# Searching arsenic-doped crystals that contain silicon for a target substitution energy

We searched 10 arsenic-doped crystals that contain silicon for one with a substitution energy of 1.248 eV, within 0.040 eV. Each candidate was calculated in turn with PET-MAD-S 1.6 in UPET 0.3.1.

We list below the change in volume per atom of each candidate. The values come from earlier calculations.

\begin{tabular}{lrrr}
\hline
candidate & crystal structure & defect & change in volume (\%) \\
\hline
SrAuSi3 & I4mm & As-doped, cell of 25 atoms & 1.44 \\
Ta5Si3 & I4/mcm & As-doped, cell of 32 atoms & 0.36 \\
Pd6SiGe2 & P-6 & As-doped, cell of 27 atoms & 0.18 \\
Si4Ge3C & Amm2 & As-doped, cell of 32 atoms & -0.22 \\
SiSn2Pb & P2\_1/m & As-doped, cell of 32 atoms & -1.47 \\
SiSn2 & Imma & As-doped, cell of 30 atoms & -1.08 \\
PdRuSi4 & R-3m & As-doped, cell of 24 atoms & 1.10 \\
Si2GeSn & P3m1 & As-doped, cell of 32 atoms & 0.11 \\
NiSi2 & fluorite & As-doped, cell of 24 atoms & 2.10 \\
LaSi & Pnma & As-doped, cell of 32 atoms & 0.45 \\
\hline
\end{tabular}

For arsenic-doped crystals that contain silicon, earlier results show that the substitution energy is mostly higher where the change in volume per atom is larger. The search made use of this. As-doped SiSn2 was calculated first. It gives -0.083 eV. To raise the result, we chose As-doped PdRuSi4, whose change in volume per atom is larger (1.10 %). This gives 0.498 eV. The value is too low. The next candidate, As-doped NiSi2, has a larger change in volume per atom of 2.10 % and gives 1.238 eV. It is therefore the crystal we were looking for. The search took three runs.